Among 14 crystals that contain platinum, we look for an elastic constant C12 of 94.56 GPa, within 6.00 GPa. The elastic constant C12 of each candidate is calculated in turn, with PBE in VASP 6.6.1. The following table gives the volume per atom for each candidate, as obtained in earlier calculations.

| candidate | structure | volume per atom (Å³) |
|---|---|---|
| CsKPtBr3Cl3 | R3m | 33.13 |
| LiIn2Pt | Heusler | 18.13 |
| CdPt3 | Cu3Au type | 16.50 |
| CoPt | P4/mmm | 13.49 |
| Li2InPt | F-43m | 16.23 |
| PtP2 | Pa-3 | 15.83 |
| Fe3Pd2Pt | P4/mmm | 13.89 |
| Cs2PtI6 | Fm-3m | 45.32 |
| LiPt | CsCl type | 12.84 |
| PdPt | P4/mmm | 15.39 |
| PtSn3S8 | R-3m | 23.72 |
| Rb2PtSi2 | P-3m1 | 41.89 |
| HfPtRuSi2 | I-4m2 | 15.63 |
| PtRu3 | Cu3Au type | 14.19 |

The search is guided by a trend seen in earlier results for crystals that contain platinum, where a larger volume per atom mostly goes with a lower elastic constant C12.

For PtP2, our first candidate, the calculation gives 66.82 GPa.

That is too low, so we turn to a crystal with a smaller volume per atom: LiPt, with 12.84 Å³. It gives 92.12 GPa.

This result agrees with 94.56 GPa within the tolerance, and the search ends with this crystal after two runs.